Among 8 crystals that contain zinc, we look for one whose formation energy comes to −0.607 eV/atom within 0.060 eV/atom, calculating the formation energy with MACE-MPA-0 in MACE for one candidate after another. Earlier calculations provide the volume per atom for every candidate, as collected below.

| candidate | volume per atom (Å³) |
|---|---|
| Zn2Hg3Te3Se2 (R3m) | 31.63 |
| Zn2CdTe2O (Cm) | 23.92 |
| ZnAu (NiAs type) | 19.04 |
| MgZn2O3 (P-3m1) | 10.00 |
| EuZnS2 (R-3m) | 20.95 |
| Zn8Te3Se2S3 (Pm) | 24.55 |
| Mg4ZnO5 (I4/mmm) | 9.77 |
| Zn4GeSn3O12 (Cm) | 17.23 |

In earlier results for crystals that contain zinc, the volume per atom and the formation energy have mostly risen together, so that a larger volume per atom points to a higher formation energy. This serves as a guide for the search. A first calculation, for MgZn2O3, gives −1.899 eV/atom. This is too low, so a crystal with a larger volume per atom comes next: EuZnS2, whose volume per atom is 20.95 Å³. It gives −1.250 eV/atom. The value is below the target, and the next candidate is therefore Zn8Te3Se2S3, whose volume per atom of 24.55 Å³ is larger. Its result is −0.624 eV/atom. With this value inside the tolerance, the crystal in question has been found.